Finding the biaxial strain in the plane normal to [001] that gives GaN (wurtzite) its wanted pressure

This search asks at which biaxial strain in the plane normal to [001] GaN (wurtzite) reaches a pressure of 7.8 GPa, within 0.4 GPa. The unnamed code with PBE supplies the values. The available runs use -3, -2.4, -1.8, -1.2 and -0.6 %, and nothing lies in between.

At -2.4 %, the first calculation yields 7.0 GPa.

So far the value is too low. We know that stretching a crystal lowers the pressure in it. This points to -3 % as the next setting, and it yields 9.0 GPa.

No available setting meets the target of 7.8 GPa. The neighbouring settings -3 % and -2.4 % bracket it, yet both miss the tolerance. Of the two, -2.4 % comes closest at 7.0 GPa, and a linear interpolation places the target near -2.64 %.